Which of 11 crystals of space group I-4m2 has a band gap of 1.312 eV, within 0.080 eV, is determined by calculating the band gap for one candidate at a time with r2SCAN in VASP. For each candidate, the mean nearest-neighbour distance has been obtained in earlier calculations. The values are as follows.

```
candidate  mean nearest-neighbour distance (Å)
Th2SiGeO8                                 1.81
TiSi4C5                                   1.90
Ga2BSbP2                                  2.28
Si7Pb3                                    2.52
B3PN2                                     1.68
SiGe4Sn                                   2.48
Al2BSb3                                   2.52
In2BSb2As                                 2.52
NbAlO4                                    1.92
HfGeSn2O8                                 1.93
In5AsP4                                   2.57
```

Among crystals of space group I-4m2, a larger mean nearest-neighbour distance has mostly gone with a smaller band gap in earlier results. The choice of candidate is guided by this.

The search starts with Ga2BSbP2, which gives 0.000 eV.

With the result too low, HfGeSn2O8 is calculated next, as its mean nearest-neighbour distance of 1.93 Å is smaller. The value obtained is 1.174 eV.

A linear estimate from the last two results places the target at a mean nearest-neighbour distance near 1.89 Å. The closest remaining candidate is TiSi4C5, at 1.90 Å, which yields 1.284 eV.

This crystal is therefore the one sought, and the search ends after three runs.